This section traces a search for the biaxial strain in the (001) plane at which the volume per atom of ZnPbP2 (I-42d) equals 24.43 Å³, within 0.03 Å³, based on HSE06 calculations performed in VASP. No settings other than 0, +1, +2 and +3 % were considered in the runs.

The search opens with a run at 0 %, which gives 23.94 Å³. The current value is too low, and the physics offers a clear guide here: stretching a crystal usually gives it more volume. Following this, the search turns to +1 %, where the value is 24.18 Å³. Fitting a straight line to the last two results gives an estimate of about +2.0 %. The nearest available choice is +2 %, where the calculation returns 24.42 Å³. The value falls within the tolerance, and the search stops here, having used three runs.